Adjusting the biaxial strain in the (11-20) plane to obtain a given mean nearest-neighbour distance in AlP (NiAs type)

I looked for the biaxial strain in the (11-20) plane at which the mean nearest-neighbour distance of AlP (NiAs type) reaches 2.4669 Å, within 0.0020 Å, by calculating it with HSE06 in the unnamed code. Only -2.25, -1.5, -0.75 and 0 % can be used as settings.

I started at 0 %, which gives 2.5147 Å. The value so far is too high. Since stretching a crystal usually moves its atoms apart, I moved to -1.5 %, which gave 2.4825 Å.

A linear estimate from the last two points gives about -2.23 %, so I chose the nearest available setting, -2.25 %. This yields 2.4670 Å. This falls within the tolerance, which ends the search after three runs.